We determine the pressure for which the volume per atom of BaCa2Ti3O9 (Cmmm) comes to 11.72 Å³, within 0.02 Å³, by a sequence of calculations with r2SCAN in VASP 6.6.1. At settings other than 0, 1.5, 3, 4.5 and 6 GPa, no runs could be done.

A first run is made at 0 GPa. It gives 11.91 Å³.

The current result is too high, and pressure lowers the volume per atom. This fixes the side on which the next setting is chosen. At 1.5 GPa the calculation gives 11.82 Å³.

By a linear estimate based on the last two runs, the target lies at about 3.2 GPa. The next run is therefore at 3 GPa, with the result 11.73 Å³.

Since this value satisfies the tolerance, the search terminates after three runs.

The following table records each run in the sequence in which it was made.

```
pressure (GPa),volume per atom (Å³)
0,11.91
1.5,11.82
3,11.73
```